## Finding a crystal with the wanted formation energy among crystals that contain tin

Using PBE+D3(BJ) in GPAW, we go through 12 crystals that contain tin one at a time, looking for a formation energy of -1.171 eV/atom within 0.030 eV/atom. Each candidate's mean atomic mass is known in advance, and the table lists it.

<table>
<tr><th>candidate</th><th>mean atomic mass (u)</th></tr>
<tr><td>WMoSn2S8 (Pmm2)</td><td>64.47</td></tr>
<tr><td>NbSnS4 (C2/m)</td><td>56.64</td></tr>
<tr><td>Mo3SnS8 (Pmm2)</td><td>55.25</td></tr>
<tr><td>PtSn2S6 (P-3m1)</td><td>69.43</td></tr>
<tr><td>Sn2SeS3 (Pmc2_1)</td><td>68.76</td></tr>
<tr><td>VSnSe2S2 (C2/m)</td><td>65.29</td></tr>
<tr><td>ZnSnO3 (C2/m)</td><td>46.42</td></tr>
<tr><td>Ti3SnSe8 (P-3m1)</td><td>74.51</td></tr>
<tr><td>ZnSnO2 (P4/nmm)</td><td>54.02</td></tr>
<tr><td>TiSn3S8 (Pm)</td><td>55.04</td></tr>
<tr><td>ReSnSe4 (P-6m2)</td><td>103.47</td></tr>
<tr><td>NbSn3Se4S4 (Pm)</td><td>74.43</td></tr>
</table>

For crystals that contain tin, earlier results suggest a simple rule: a higher mean atomic mass mostly means a higher formation energy. We follow it here. First up is NbSnS4, with a formation energy of -0.779 eV/atom. The value is too high. Going to a lower mean atomic mass, the next candidate is ZnSnO3 at 46.42 u, giving -1.480 eV/atom. The last two results, joined by a straight line, suggest a mean atomic mass of about 50.92 u. Nearest among the rest is ZnSnO2 with 54.02 u, and it comes out at -1.191 eV/atom. Close enough to -1.171 eV/atom. This crystal is the one we were after.